At which pressure does the lattice parameter a of Ga4BiAs3 (Pmm2) come to 4.001 Å, within 0.007 Å? I answered this with calculations using PBEsol in VASP 6.6.1. Only 0, 2, 4, 6 and 8 GPa can be used as settings.

I started at 2 GPa, which gives 4.069 Å.

The value so far is too high. Since pressure usually shortens the lattice parameters, I moved to 6 GPa, which gave 4.001 Å. That is close enough to the target of 4.001 Å, and no further runs were needed.